We require the biaxial strain in the (100) plane that brings the band gap of ZrO2 (P4_2/nmc) to 5.158 eV (tolerance 0.020 eV). Runs were made with VASP at the G0W0@PBE level. The crystal structures were relaxed beforehand with PBE. For this study, calculations are possible at -4.5, -3, -1.5 and 0 % and at no other setting.

At 0 % the result is 5.503 eV. Because the first setting was at the edge of the range and its value was too high, the remaining settings all lie in one direction. −3 % follows and returns 5.311 eV.

Drawing a straight line through the two most recent results puts the target near −5.4 %. At −4.5 %, the closest available setting, the result is 5.158 eV. This meets the target of 5.158 eV within tolerance. The search is complete after three runs.

A complete record of the runs, in order of execution, is given in the table below.

| strain (%) | band gap (eV) |
|---|---|
| 0 | 5.503 |
| −3 | 5.311 |
| −4.5 | 5.158 |